### Searching crystals that contain lead for a crystal with a given minimum direct gap

For 10 crystals that contain lead, the minimum direct gap is calculated with PBE in VASP 6.6.1, candidate by candidate, until one reaches 0.432 eV within 0.080 eV.

For each candidate, the mean nearest-neighbour distance is already known from earlier calculations:

```
candidate            mean nearest-neighbour distance (Å)
MgPb2Te2Se (I4mm)                                  2.968
Zn3Pb5SeS7 (P3m1)                                  2.592
TiSnPb2O6 (R3m)                                    2.088
GePb3S4 (P4/mmm)                                   2.847
Sr3Zr2PbO9 (P4/mmm)                                2.267
HgPb3Se2S2 (Cm)                                    2.765
TiSnPb2O6 (Fm-3m)                                  2.161
Pb3Se2S (Immm)                                     3.047
HfPbO3 (Imma)                                      2.201
BaSrTiPbO6 (Pmm2)                                  2.119
```

Among crystals that contain lead, a larger mean nearest-neighbour distance mostly goes with a smaller minimum direct gap, according to earlier results. This guides the choice of candidates.

The search starts with TiSnPb2O6 (R3m), which gives 2.562 eV. Since the value is above the target, a crystal with a larger mean nearest-neighbour distance is chosen next. This is Pb3Se2S, at 3.047 Å, and it gives 0.444 eV. This crystal meets the target of 0.432 eV, found after two runs.